We searched for the biaxial strain in the (0001) plane at which BaSr2MgGe2O8 (P-3m1) had a minimum direct gap of 3.874 eV, allowing a deviation of 0.007 eV. All runs used PBE in the unnamed code. We could only run calculations at -4.5, -3, -1.5 and 0 %, so we limited the search to these settings.

We began with a run at -4.5 %, which gave 3.896 eV.

We had started at one end of the range, and the result there was already too high. Because no setting lay further out on that side, the search could only continue in the other direction. The next run used -3 % and returned 3.872 eV.

That result fell within the tolerance of the target, and we ended the search after two runs.

An interpolation between the runs put the exact value of 3.874 eV at about -3.13 %.